# Finding the strain along [1-100] under uniaxial stress at which Zn2CdS3 (P3m1) reaches a target mean nearest-neighbour distance

At which strain along [1-100] under uniaxial stress does the mean nearest-neighbour distance of Zn2CdS3 (P3m1) reach 2.364 Å, within 0.001 Å? We answer this with Stillinger-Weber calculations in LAMMPS. The available settings are -3.6, -2.4, -1.2 and 0 %. Runs at any other setting are not possible.

At -3.6 %, the first run gives 2.354 Å. From physics we know that stretching a crystal usually moves its atoms apart. The current value is too low, so we move to -1.2 %. The result is 2.360 Å. By a straight line through the last two runs, the target lies near +0.4 %. The nearest setting is 0 %. It yields 2.364 Å. The result lies within the tolerance of the target value. We stop.

The following table collects the runs described above. The first run made is at the top.

```
strain (%)  mean nearest-neighbour distance (Å)
-3.6                                      2.354
-1.2                                      2.360
0                                         2.364
```